Sought here is the pressure that gives RbHf2GaO6 (P4/mmm) a minimum direct gap of 1.762 eV within 0.004 eV. The values come from PBEsol in Quantum ESPRESSO 7.5. Runs are possible only at 0, 2.5, 5, 7.5 and 10 GPa.

First run: 0 GPa, giving 1.848 eV.

With the first run at a limit of the range and its value too high, the remaining choices all lie on one side. The run at 5 GPa yields 1.805 eV.

From the last two results, a straight line suggests roughly 10.0 GPa. The nearest choice is 10 GPa, which gives 1.759 eV.

The target of 1.762 eV is met within the tolerance, and the search is complete after three runs.